**Search among crystals of space group I-4 for a target band gap**

Calculations with PBEsol in VASP are run on 11 crystals of space group I-4, one after the other, until one has a band gap of 4.1 eV within 0.1 eV. Earlier calculations provide the volume per atom for all candidates. They are listed here.

| candidate | volume per atom (Å³) |
|---|---|
| CdCuAgSnSe4 | 25.6 |
| ZnHgSiSe4 | 24.3 |
| MgHgSn2As4 | 27.9 |
| Si9Ge | 20.3 |
| GaAgSnS4 | 23.2 |
| In2CuAgSe4 | 25.7 |
| LiLaW2O8 | 13.2 |
| InCuSn2P4 | 23.1 |
| LiZnPS4 | 20.8 |
| AlInAg2Se4 | 25.7 |
| CaMgInAgSe4 | 28.6 |

For crystals of space group I-4, a larger volume per atom mostly goes with a smaller band gap. The choice of candidate follows this.

We start with AlInAg2Se4, which gives 0.4 eV. To bring the value up, a crystal with a smaller volume per atom is chosen. This is LiLaW2O8 (13.2 Å³), which gives 4.0 eV. This meets the target of 4.1 eV. The search ends here.